Using PET-OMAD-S in UPET 0.3.1, we search for the share of In replaced by Al at which the shear modulus of InAs (zinc blende) comes to 32.05 GPa, allowing a deviation of 0.50 GPa. The setting must come from the list 0, 25, 50, 75 and 100 %, as these are the only values at which a run is possible.

The search opens with a run at 100 %. It yields 36.71 GPa.

An extreme setting starts the search, and its result exceeds the target. This leaves candidates on one side only. Among them, 75 % comes next and gives 31.99 GPa.

With this value inside the tolerance, the search stops. It takes two runs in all.